At which biaxial strain in the (100) plane does the volume per atom of Al2GaN3 (I4/mmm) reach 8.876 Å³, within 0.020 Å³? We answer this with PBE calculations in GPAW 26.7.0. Only the settings -2.25, -1.5, -0.75 and 0 % are available for runs.

Start with 0 %: the result is 8.985 Å³. The current value is too high. Since stretching a crystal usually gives it more volume, we choose −0.75 %, and the result is 8.875 Å³. The result is within the tolerance, so no more runs are needed. The search took two runs. For exactly 8.876 Å³, interpolation between the runs gives about −0.743 %.